Here, 10 crystals of space group Cm are candidates for a formation energy of −1.3675 eV/atom, with a tolerance of 0.0600 eV/atom. Their formation energies are calculated singly with SevenNet-l3i5, run in SevenNet 0.13.0, until one fits.

Each candidate's mean atomic mass is known from the outset and appears in the table below.

```
candidate     mean atomic mass (u)
In8SbN7                      71.15
ScAlGaN3                     30.61
Ta2NbCN2                     82.47
Ge2As2Te4S                   93.06
Al4As3P                      45.46
In3SbAs2                    102.68
Al2Ga2GeO8                   30.31
SiGe3Sn2                     80.57
Mg4GeSnSe4O4                 47.75
NbW2C3                       82.77
```

Earlier results for crystals of space group Cm show that those with a higher mean atomic mass mostly also have a higher formation energy, and this guides the choice among the candidates.

The search starts with Ta2NbCN2, which gives −0.8009 eV/atom. The last result lies above the target, which points to a crystal with a lower mean atomic mass. Mg4GeSnSe4O4, at 47.75 u, produces −1.4038 eV/atom. That matches the target of −1.3675 eV/atom, so this crystal is the one being looked for.